## Which value of the biaxial strain in the (0001) plane gives Co2Ni2Cu (R-3m) the required strain normal to the plane

We want the biaxial strain in the (0001) plane that brings the strain normal to the plane of Co2Ni2Cu (R-3m) to 1.71 %, with a tolerance of 0.20 %. To find it, we run calculations with EAM in LAMMPS at several settings. For this exercise, a calculation can be done at -3, -1.5, +1.5 and +3 %, but not in between or beyond these values.

As a starting point we take +3 %, which gives −1.77 %. The value so far is too low. Since a crystal that is stretched in a plane usually gets thinner across it, the next setting should be −1.5 %. It gives 0.91 %. A straight line through the last two runs reaches the target at about −2.8 %. The nearest available setting is −3 %, and it gives 1.81 %. The result falls within the tolerance, so the search is finished after three runs.